A search among crystals of space group Cm for a target band gap

The question considered here is which of 12 crystals of space group Cm reaches a band gap of 5.245 eV to within 0.100 eV. Calculations in VASP with r2SCAN address it, candidate by candidate. Values of the formation energy, obtained in earlier calculations, are available for all candidates and are given below.

```
candidate    formation energy (eV/atom)
Al2In3As3P2                      -0.489
TaSiGe                           -0.239
Al6GaAs6N                        -0.618
Zn3HgSe4                         -0.670
ZrHfSi3Ge                        -0.585
In5As4P                          -0.386
SiGe9Sn2                          0.061
Sc3AlGaN5                        -1.591
Y2HfSiO7                         -3.674
AlIn6As5P2                       -0.415
Al3In2As4N                       -0.482
K2Na2H4Se3S                      -0.766
```

Earlier results for crystals of space group Cm show that those with a higher formation energy mostly have a smaller band gap. This tendency guides the choice of candidates here.

1. Starting with AlIn6As5P2, the calculated band gap is 0.624 eV.
2. To raise the result, a candidate with a lower formation energy is selected, namely Y2HfSiO7 (-3.674 eV/atom). It yields 5.227 eV.

This crystal is therefore the one that was sought, and the search ends after two runs.